Which value of the pressure brings CdPb4Te5 (C2/m) to the wanted lattice parameter b

My goal was a lattice parameter b of 4.47 Å for CdPb4Te5 (C2/m), within 0.01 Å, by adjusting the pressure. I did the calculations in VASP 6.6.1 at the r2SCAN level. Runs are possible only at 0, 1.5, 3, 4.5 and 6 GPa.

I began with 0 GPa, which gave 4.55 Å. The value so far was too high. Since pressure usually shortens the lattice parameters, I knew which side to go to, and the next run at 1.5 GPa gave 4.51 Å. The last two runs, joined by a straight line, point to about 3.0 GPa. I went with 3 GPa, the closest I could do, which gave 4.47 Å. This is close enough to 4.47 Å, and the search ended with that run.